The change in volume per atom of CsF (rock salt) as a function of pressure, with a search for a target value

I look for the pressure at which the change in volume per atom of CsF (rock salt) comes to -2.9 %, within 0.3 %, using r2SCAN+rVV10 in VASP 6.6.1. The available settings are 1, 2, 3 and 4 GPa, and I have no runs between them.

I start at 3 GPa, which gives -7.9 %. The value is too low. With only one run the direction is unknown, so I try 2 GPa next, which gives -5.7 %. A linear estimate gives about 0.7 GPa. The nearest setting to that is 1 GPa, where the result is -3.1 %. It meets the target of -2.9 % within the tolerance, so I made no further runs.